## Setting the density of WO3 (P6/mmm) through the share of W replaced by Mo

Calculations with PET-MAD-S 1.6 in UPET are used to find at which share of W replaced by Mo the density of WO3 (P6/mmm) comes to 5.6 g/cm³, within 0.1 g/cm³. The available settings are 0, 33.3, 66.7 and 100 %. No other settings can be run.

We start at 0 %. The result is 6.5 g/cm³. The first run used a setting at one end of the range. Its result was too high. Only settings on one side remain, so the next run uses 66.7 %. It gives 4.8 g/cm³. From a straight line through the last two points, the target lies at about 35 %. The run at 33.3 % gives 5.6 g/cm³. This lies within the tolerance. The search stops here, after three runs.

The following table gives every run in sequence.

| share replaced (%) | density (g/cm³) |
|---|---|
| 0 | 6.5 |
| 66.7 | 4.8 |
| 33.3 | 5.6 |